Which of 10 crystals that contain lead has a band gap of 4.1 eV, within 0.1 eV? The band gap is calculated with LDA in SIESTA 5.4.2, one candidate at a time. Before these calculations, the structures were relaxed with r2SCAN, which is not the method used here. Each candidate's mean atomic mass is known beforehand and given in the table.

\begin{tabular}{lrr}
\hline
candidate & structure & mean atomic mass (u) \\
\hline
HfPbO3 & Imma & 86.7 \\
ZnSn2Pb3S6 & P4mm & 93.1 \\
KLi3PbO4 & P-1 & 36.8 \\
Zr2AlRh4Pb & R-3m & 103.5 \\
Ti3Pb & P6\_3/mmc & 87.7 \\
CaCdPb & P-62m & 119.9 \\
Mg2PbS3O12 & P6\_3/m & 30.2 \\
Si5Ge6Pb & P3m1 & 65.3 \\
SrZr2PbO6 & Pmm2 & 57.3 \\
NaLi3PbO4 & P-1 & 35.0 \\
\hline
\end{tabular}

For crystals that contain lead, previous results indicate that the band gap is mostly smaller where the mean atomic mass is higher. Candidates are chosen accordingly. For the first candidate, Ti3Pb, the band gap is found to be 0.0 eV. The value lies below the target. The next candidate has a lower mean atomic mass: Mg2PbS3O12, at 30.2 u, which gives 4.1 eV. This lies within the tolerance of the target, and the crystal is the one looked for. The search ends after two runs.